**Crystals that contain oxygen: selection by cohesive energy**

Among 11 crystals that contain oxygen, one is sought whose cohesive energy equals 2.38 eV/atom within 0.10 eV/atom. Each candidate is calculated in turn with Hartree-Fock in VASP. Before these calculations, the structures had been relaxed with r2SCAN.

The mean atomic mass of each candidate is already known and is listed in the table below.

```
candidate     structure  mean atomic mass (u)
BaO2             I4/mmm                    56
GaAgO2             P3m1                    52
BaCaO4             Cmmm                    40
Ba2SiO4          I4/mmm                    52
AgSiBO4             I-4                    30
K2O        antifluorite                    31
Sr2SiO4          I4/mmm                    38
SrO           NiAs type                    52
BaBiAsO6           P312                    57
Rb2O       antifluorite                    62
Ca2SiO4          I4/mmm                    25
```

Earlier results for crystals that contain oxygen show that those with a higher mean atomic mass mostly have a lower cohesive energy. This guides the choice of candidates.

For the first candidate, BaBiAsO6, the calculated cohesive energy is 1.90 eV/atom.

Since the result is below the target, a crystal with a lower mean atomic mass is chosen next. This is GaAgO2, whose mean atomic mass is 52 u, and its result is 2.23 eV/atom.

This is too low, so the next candidate should have a lower mean atomic mass: BaCaO4, with 40 u. It gives 2.29 eV/atom.

That result is within the tolerance, so this is the crystal that was sought.